# Screening crystals of space group P6_3/mmc that contain boron by transverse speed of sound

Among 9 crystals of space group P6_3/mmc that contain boron, we look for one with a transverse speed of sound of 3.699 km/s ± 0.100 km/s. Candidates are calculated one by one with MACE-MPA-0 in MACE. The mean nearest-neighbour distance of each candidate is known from earlier calculations and listed below.

| candidate | mean nearest-neighbour distance (Å) |
|---|---|
| Zr2InB | 2.57 |
| Nb2BAs | 2.39 |
| CrB2 | 1.86 |
| Ti2AlB | 2.36 |
| WB2 | 1.94 |
| Cr2AlB | 2.17 |
| VB2 | 1.90 |
| TaB2 | 1.96 |
| Ti2InB | 2.40 |

Earlier results for crystals of space group P6_3/mmc that contain boron show that those with a larger mean nearest-neighbour distance mostly have a lower transverse speed of sound. This guides the choice.

The first candidate is CrB2. Its transverse speed of sound comes out as 6.433 km/s. The value exceeds the target, so the choice moves to a larger mean nearest-neighbour distance. Ti2InB (2.40 Å) gives 3.113 km/s. Linear estimate from the last two results: mean nearest-neighbour distance about 2.30 Å. The nearest remaining candidate, Ti2AlB at 2.36 Å, gives 3.694 km/s. That is the crystal we were looking for, found after three runs.